The transverse strain of V3Ga3N8 (P-6) should come to 0.267 %, within 0.070 %. The strain along [11-20] under uniaxial stress that achieves this is sought with MACE-MPA-0 in MACE. At -1.6, -0.8, +0.8 and +1.6 % a run is possible, and at no other setting.

Starting at +1.6 % yields -0.744 %. Because a crystal that is stretched in one direction usually shrinks across it, a value that is too low calls for a move toward -0.8 %. There the result is 0.297 %. That is within the tolerance of the target, so the search ends.